The question considered here is which biaxial strain in the (0001) plane brings the minimum direct gap of GaAlAs2 (P3m1) to 0.91 eV, to within 0.05 eV. It is answered by calculations in GPAW with r2SCAN. Runs were possible at 0, +1.2, +2.4 and +3.6 % only, and the discussion below is confined to these settings.

As a starting point, the calculation at 0 % gives 1.46 eV. An extreme setting was chosen for the first run, and the result exceeds the target. Consequently the search is confined to one side of the range. The next run, at +1.2 %, returns 1.27 eV.

From the last two runs, a linear estimate gives about +3.5 %. Of the available settings, +3.6 % lies closest, and it yields 0.80 eV. With the target bracketed by the runs at +1.2 % and +3.6 %, the next setting, +2.4 %, is taken from between them. It yields 1.06 eV. No available setting reproduces the target of 0.91 eV within the tolerance. The target lies between the results for the neighbouring settings +2.4 % and +3.6 %, yet neither is sufficiently close. The nearer of the two is +3.6 %, with 0.80 eV, and a linear interpolation between the two results reaches the target at approximately +3.1 %.